Reaching a target volume per atom in ZrHfAl4C5 (R3m) by varying the biaxial strain in the (0001) plane

Which biaxial strain in the (0001) plane gives ZrHfAl4C5 (R3m) a volume per atom of 11.895 Å³, within 0.030 Å³? We find out by calculation with PBE in VASP 6.6.1. Runs are available only at -1.6, -0.8, 0, +0.8 and +1.6 %.

At 0 %, the first run yields 12.026 Å³. At this point the value is too high. A known fact helps here: stretching a crystal usually gives it more volume. It points the search toward -0.8 %. The value for -0.8 % is 11.876 Å³. That result is close enough to the target of 11.895 Å³. The search stops here.